## Maximum zone-centre phonon frequency without LO shift of crystals of space group I-4: search for a target value

Target: a maximum zone-centre phonon frequency without LO shift of 555.3 cm⁻¹, within 20.0 cm⁻¹. Candidates: 11 crystals of space group I-4. Method: LDA in the unnamed plane-wave code, one candidate per run.

Values of volume per atom for each candidate, from earlier calculations, are listed below.

| candidate | volume per atom (Å³) |
|---|---|
| HfSi5N8 | 10.3 |
| ScPO4 | 21.2 |
| Si5GeN8 | 9.7 |
| InPS4 | 22.6 |
| BiPS4 | 22.6 |
| Hf5GeN8 | 12.4 |
| GeSn5N8 | 13.7 |
| TiSi5N8 | 9.9 |
| TiSnS4 | 23.6 |
| ZrSi5N8 | 10.3 |
| Al2GaInN4 | 11.5 |

Earlier results for crystals of space group I-4 show that those with a larger volume per atom mostly have a lower maximum zone-centre phonon frequency without LO shift. This guides the choice of candidates. For HfSi5N8, the first candidate, the calculated maximum zone-centre phonon frequency without LO shift is 973.7 cm⁻¹. Above target. Next is ScPO4, with a larger volume per atom (21.2 Å³). Result: 1101.4 cm⁻¹. For ScPO4, the value shifted in the wrong direction. The volume per atom therefore does not determine the result alone, and further candidates are needed. Since the value is above the target, InPS4 is chosen next for its larger volume per atom of 22.6 Å³. It yields 545.3 cm⁻¹. With this result the target of 555.3 cm⁻¹ is met. This is the crystal sought.